I want the share of Zr replaced by Hf at which Zr2Si2SeS (P4mm) has a volume per atom of 17.132 Å³, to within 0.020 Å³. To find it, I run PBEsol calculations in the unnamed plane-wave code. Runs are only possible at 0, 25, 50, 75 and 100 %.

At 25 % I obtain 17.239 Å³. This is too high, and one run does not tell me which way to go, so I try 0 %. It gives 17.338 Å³. A linear estimate from the last two runs puts the target at about 52 %. I use the nearest setting, 50 %, and obtain 17.145 Å³. That is close enough to the target of 17.132 Å³, and I stop.

I collect all of these runs in the following table, in the order in which I made them.

```json
[
  {"share replaced (%)": 25, "volume per atom (Å³)": 17.239},
  {"share replaced (%)": 0, "volume per atom (Å³)": 17.338},
  {"share replaced (%)": 50, "volume per atom (Å³)": 17.145}
]
```